Calculations with PBE+D3(BJ) in GPAW were used to find at which share of Zr replaced by Pt the mean nearest-neighbour distance of ZrSe2 (CdI2 type) came to 2.62 Å, within 0.01 Å. The available settings were limited to 0, 25, 50, 75 and 100 %, and no runs were made at other values.

A first calculation at 0 % yielded 2.68 Å.

The value from the first run was too high, and that run had already used a setting at the limit of the range. This left settings on one side only. The run with 25 % gave 2.62 Å. This was within the tolerance, and the search ended.